### The pressure at which SrTiO3 (P4mm) reaches a given volume per atom

The runs below search for the pressure that gives SrTiO3 (P4mm) a volume per atom of 11.01 Å³, allowing 0.05 Å³ either way. They were done with PBEsol in Quantum ESPRESSO 7.5. The settings covered by the runs are 0, 5, 10, 15 and 20 GPa. No other settings can be checked with this data.

Starting at 0 GPa, the calculation gives 11.82 Å³. The current value is too high, and pressure lowers the volume per atom. The search therefore moves to 10 GPa, which gives 11.24 Å³. Drawing a straight line through the last two results puts the target near 14.0 GPa. The closest setting that can be used is 15 GPa, and it gives 11.01 Å³. The result is within the tolerance, so the search stops here.